Goal: find, among 13 crystals that contain silicon, a crystal whose minimum direct gap is 0.42 eV give or take 0.10 eV. Method: PBE, code: PySCF, one crystal per run. Keep in mind that the geometries were taken from a PBEsol relaxation done beforehand.

The candidates and their known mean atomic mass are listed in the table below.

```
candidate       mean atomic mass (u)
TiSiO4 (Cmmm)                   23.3
SiGe (Pm)                       50.4
HfSi3O8 (C2/m)                  32.6
RuSi (P2_13)                    64.6
SiGe (R-3m)                     50.4
FeSi (P2_13)                    42.0
Si2Ge (P-3m1)                   42.9
Si5GeC6 (P3m1)                  23.8
CrSi2 (P6_222)                  36.1
Si3Ge (P3m1)                    39.2
SnSiO4 (I-4)                    35.1
TiSi3O8 (C2/m)                  21.7
HfSi4GeN8 (Pm)                  34.0
```

Earlier results for crystals that contain silicon show that those with a higher mean atomic mass mostly have a smaller minimum direct gap. We use this to guide the choice among the candidates. We start with SnSiO4, which gives 3.62 eV. That is too high, so next we take a crystal with a higher mean atomic mass: RuSi, whose mean atomic mass is 64.6 u. It gives 0.33 eV. The result lies within the tolerance, so this crystal is the one we wanted.